# Finding the share of N replaced by P that gives BN (zinc blende) a set shear modulus

The share of N replaced by P is sought at which the shear modulus of BN (zinc blende) comes to 129.01 GPa (tolerance 10.00 GPa). Method: GFN1-xTB in tblite. The available settings are 0, 25, 50, 75 and 100 %, and no others.

Start at 50 %, which gives 190.82 GPa.

Too high, so a probe at 0 % follows and gives 359.33 GPa.

The last two runs, joined by a straight line, point to about 68 %. At 75 %, the closest available, the result is 159.82 GPa.

Right direction, not far enough, so 100 % is next: 134.97 GPa.

The result is close enough to 129.01 GPa, so the search is complete after four runs.

The table lists every run above in order of execution.

```
share replaced (%)  shear modulus (GPa)
50                               190.82
0                                359.33
75                               159.82
100                              134.97
```